**Candidates among crystals of space group Immm with a prescribed Grüneisen parameter**

A crystal with a Grüneisen parameter of 1.237, to within 0.050, is to be found among 13 crystals of space group Immm. Each candidate is calculated in turn with PBEsol in VASP 6.6.1.

Earlier calculations provide the formation energy of every candidate. The values are shown below.

```json
[
  {"candidate": "Rb6Te2Se", "formation energy (eV/atom)": -1.005},
  {"candidate": "SiSn3O8", "formation energy (eV/atom)": -1.952},
  {"candidate": "TaPd2", "formation energy (eV/atom)": -0.487},
  {"candidate": "SiGe3O8", "formation energy (eV/atom)": -2.031},
  {"candidate": "Mg3ZnF8", "formation energy (eV/atom)": -3.251},
  {"candidate": "Pt2W", "formation energy (eV/atom)": -0.374},
  {"candidate": "Ge3SnO8", "formation energy (eV/atom)": -1.748},
  {"candidate": "Li9Bi2Sb", "formation energy (eV/atom)": -0.597},
  {"candidate": "Ca2CuO3", "formation energy (eV/atom)": -2.283},
  {"candidate": "Li9BiSb2", "formation energy (eV/atom)": -0.625},
  {"candidate": "HfGe3O8", "formation energy (eV/atom)": -2.181},
  {"candidate": "TiNb2C3", "formation energy (eV/atom)": -0.766},
  {"candidate": "WGe3O8", "formation energy (eV/atom)": -1.764}
]
```

For crystals of space group Immm, earlier results indicate that the formation energy and the Grüneisen parameter mostly rise together. Candidates were therefore chosen on this basis. HfGe3O8 is calculated first. A Grüneisen parameter of 0.981 is obtained. A crystal with a higher formation energy is required, as the last value is too low. Ge3SnO8, whose formation energy is -1.748 eV/atom, yields 1.220. The target 1.237 is thereby met, so this crystal was taken as the one looked for.